Target c-axis lattice thermal conductivity at 300 K 8 W/(m K), tolerance 1 W/(m K), among 10 crystals that contain magnesium. Calculations one candidate at a time, r2SCAN in VASP. The table gives the known mean atomic mass of each candidate.

```
candidate	structure	mean atomic mass (u)
Mg2SeS	R-3m	39.9
Ca2MgS3	P-3m1	33.4
MgCd3O4	P-4m2	53.2
SrMg2AsP	P3m1	48.4
Mg3BN3	P4/mmm	18.0
CsMg4P3	P4/mmm	40.4
MgZn3O4	P-4m2	35.6
MgTe	NiAs type	76.0
MgZn2O3	P3m1	33.8
RbMgSb	P4/nmm	77.2
```

Earlier results for crystals that contain magnesium show that a higher mean atomic mass mostly goes with a lower c-axis lattice thermal conductivity at 300 K. This guides the choice of the next candidate.

For Mg3BN3, calculated first, the result is 13 W/(m K).

Since the value is above the target, Ca2MgS3 follows, with its higher mean atomic mass of 33.4 u. It gives 11 W/(m K).

A linear estimate through the last two points gives a mean atomic mass of about 56.5 u. Candidate MgCd3O4 (53.2 u) is nearest and gives 8 W/(m K).

The target was 8 W/(m K), and this crystal meets it. Search stopped after three runs.